# Reaching a wanted mean nearest-neighbour distance in BaGaAg2 (R-3m) by adjusting the biaxial strain in the (0001) plane

Our aim is to find the biaxial strain in the (0001) plane at which BaGaAg2 (R-3m) has a mean nearest-neighbour distance of 2.8746 Å, within 0.0007 Å. To this end we carry out a series of PET-MAD-S 1.6 calculations in UPET 0.3.1. Here the choice is limited: a run can be performed at 0, +0.5, +1 and +1.5 %, and at no other setting.

We begin at 0 %, where the calculation yields 2.8604 Å.

So far the result is too low. Physics tells us that stretching a crystal usually moves its atoms apart, and following that hint we move to +0.5 %, where the value comes out at 2.8644 Å.

If we draw a straight line through the last two results, it meets the target at roughly +1.78 %. We therefore run at +1.5 %, the closest setting available, and obtain 2.8749 Å.

The result therefore lies close enough to the target of 2.8746 Å, and we stop after three runs.

The following table brings together the runs from the preceding discussion, arranged in the order in which they were done.

<table>
<tr><th>strain (%)</th><th>mean nearest-neighbour distance (Å)</th></tr>
<tr><td>0</td><td>2.8604</td></tr>
<tr><td>0.5</td><td>2.8644</td></tr>
<tr><td>1.5</td><td>2.8749</td></tr>
</table>